Of 15 crystals that contain oxygen, the one whose band gap equals 4.23 eV to within 0.20 eV is to be identified. Calculations are done singly, with G0W0@PBE using VASP. The geometries were not relaxed in these calculations but taken from an earlier relaxation with PBEsol.

The candidates and their known values of the mean atomic mass are listed below.

```
candidate	structure	mean atomic mass (u)
SiGeO4	C222_1	27.5
Li5SbO5	C2/m	21.5
BaTiO3	P4mm	46.6
VCd2BO6	R3	38.3
ZrTiO4	C2/m	33.8
ZrSiO4	Cmmm	30.6
MgZrB2O6	R-3	23.3
Li5TaO5	C2/m	26.9
CsAlO2	Fd-3m	48.0
TiGeO4	P6_3	30.7
NaLaSO	P4/nmm	52.5
SrSiGePbO6	Pmmm	49.2
SiGeO4	P2_1	27.5
KNaTaNbO6	Pmmm	43.2
CdGeH2O4	Pm	31.4
```

Previous results for crystals that contain oxygen point to an opposing tendency, namely that a higher mean atomic mass mostly accompanies a smaller band gap. This informs the choice.

The search began with SiGeO4 (C222_1). Its band gap came out as 7.45 eV.

As the value is too high, the search moved to a higher mean atomic mass, choosing BaTiO3 (46.6 u). The calculation gave 3.35 eV.

A linear estimate from the last two results placed the target at a mean atomic mass of about 42.5 u. The nearest candidate left was KNaTaNbO6 (43.2 u), which gave 2.94 eV.

The rule of thumb did not hold for KNaTaNbO6, whose result lies further from the target. The mean atomic mass alone is not decisive, so the search proceeds. As the value is too low, the search moved to a lower mean atomic mass, choosing VCd2BO6 (38.3 u). The calculation gave 3.90 eV.

Drawing a straight line through the previous two results pointed to a mean atomic mass of about 36.6 u. Among those left, ZrTiO4 (33.8 u) was closest. Its result was 4.36 eV.

This identifies the crystal in question, and no further candidates were examined.